To see where the mean nearest-neighbour distance of AlBiO3 (R3c) comes to 1.9751 Å within 0.0010 Å, I varied the biaxial strain in the (0001) plane and calculated each case with MACE-MPA-0 in MACE 0.3.16. The settings available to me are -2, -1, 0, +1 and +2 %, and nothing in between.

At +1 %, the first result was 1.9895 Å.

The value so far was too high. Since stretching a crystal usually moves its atoms apart, I knew which side to go to, and the next run at -1 % gave 1.9787 Å.

A linear estimate from the two latest runs gives about -1.7 %. The nearest available setting is -2 %, and there the result was 1.9730 Å.

I could not find a setting within the tolerance. The target, 1.9751 Å, lies between what I got for -2 % and for -1 %, which are next to each other in the list. -2 % is closer, with 1.9730 Å, and linear interpolation suggests the target would be reached near -1.6 %.